Using PBEsol in VASP 6.6.1, we vary the pressure for ZrSi3Ge2C2 (P3m1) until its lattice parameter c comes to 13.7593 Å, within 0.0100 Å. Only the settings 0, 5, 10 and 15 GPa are available for runs.

The search begins with a run at 0 GPa, which gives 14.0004 Å. Because pressure usually shortens the lattice parameters, a value that is too high calls for 5 GPa next. This run gives 13.8946 Å. A linear estimate from the last two runs puts the target near 11.4 GPa. We run at 10 GPa, the closest setting available, and get 13.8176 Å. A straight line through the two latest results hits the target at about 13.8 GPa. The closest setting is 15 GPa, with a result of 13.7525 Å. The result lies within the tolerance, and the search is done after four runs.

For reference, here are all the runs in the order they were carried out.

\begin{tabular}{lr}
\hline
pressure (GPa) & c (Å) \\
\hline
0 & 14.0004 \\
5 & 13.8946 \\
10 & 13.8176 \\
15 & 13.7525 \\
\hline
\end{tabular}